### The pressure at which Nb2W2Se7S (P3m1) reaches the wanted lattice parameter c

The lattice parameter c of Nb2W2Se7S (P3m1) should come to 25.212 Å, within 0.070 Å. I searched for the pressure that does this, using PBE+D3(BJ) in the unnamed code. The calculations can only be done at 0, 2, 4 and 8 GPa, so those are the values to pick from.

The first run, at 2 GPa, gave 24.688 Å. So far the value is too low. Since pressure usually shortens the lattice parameters, the next setting should be 0 GPa. It gives 25.207 Å. This lies within the tolerance of the target. The search took two runs.